The aim is to identify, among 12 crystals of three elements, a crystal whose mean nearest-neighbour distance is 2.11 Å to within 0.04 Å. Candidates are calculated one after another with r2SCAN using the unnamed plane-wave code. The mean atomic mass, known for all candidates, is given in the table below.

| candidate | structure | mean atomic mass (u) |
|---|---|---|
| SrCuO2 | Cmcm | 45.8 |
| Sr3V2O8 | R-3m | 37.9 |
| ScHfSb | P4/nmm | 115.1 |
| Mg2ZnPb2 | P2/c | 105.7 |
| SiGeO4 | I4_1/amd | 27.5 |
| PtIrW2 | Pmm2 | 188.7 |
| ScGaAu | P6_3mc | 103.9 |
| Tl4SeS3 | Fmm2 | 124.1 |
| Nb6PbS16 | Amm2 | 55.5 |
| SrCd2As2 | P-3m1 | 92.5 |
| TaNbAl6 | C2/m | 54.5 |
| ZrHf2C3 | I4/mmm | 80.7 |

Among crystals of three elements, a higher mean atomic mass has mostly gone with a larger mean nearest-neighbour distance in earlier results, and the search uses this as a guide.

1. Calculated first, ZrHf2C3 has a mean nearest-neighbour distance of 2.32 Å.
2. As the result exceeds the target, the next candidate should have a lower mean atomic mass. Nb6PbS16, with 55.5 u, yields 2.38 Å.
3. The result for Nb6PbS16 does not follow the rule of thumb and lies further from the target. The mean atomic mass alone is thus an incomplete guide. To bring the result down, a crystal with a lower mean atomic mass is chosen, namely SiGeO4 at 27.5 u, and it yields 1.66 Å.
4. The straight line through the two most recent results reaches the target at a mean atomic mass of about 45.0 u. SrCuO2, whose mean atomic mass of 45.8 u is nearest, yields 2.10 Å.

The result is close enough to 2.11 Å, so this is the crystal that was looked for. The search took four runs.